Which of 9 crystals of space group Pm has a minimum direct gap of 2.59 eV, within 0.09 eV? To answer this, HSE06 calculations are run in VASP on one candidate after another. Before these calculations, the structures were relaxed with a different method, r2SCAN+rVV10. The mean atomic mass of every candidate is already known and is listed in the following table.

| candidate | mean atomic mass (u) |
|---|---|
| Sn8Te3Se4S | 105 |
| Mg2ZnGe3O6 | 36 |
| GeBiSbTe4 | 131 |
| Mg2ZnSn3O6 | 47 |
| Ge2Sb4Te7Se | 115 |
| Ge8Te3Se4S | 82 |
| SnPbTeSe | 133 |
| WMoO6 | 47 |
| GeSnTeSe | 99 |

Earlier results for crystals of space group Pm indicate that a higher mean atomic mass mostly goes together with a smaller minimum direct gap. The choice of candidates was based on this.

The first candidate is Mg2ZnSn3O6, and its minimum direct gap comes out as 2.15 eV.

This is too low, so a crystal with a lower mean atomic mass is tried next: Mg2ZnGe3O6, whose mean atomic mass is 36 u. It gives 2.62 eV.

This meets the target: Mg2ZnGe3O6 has a value of 2.62 eV, close enough to 2.59 eV, found after two runs.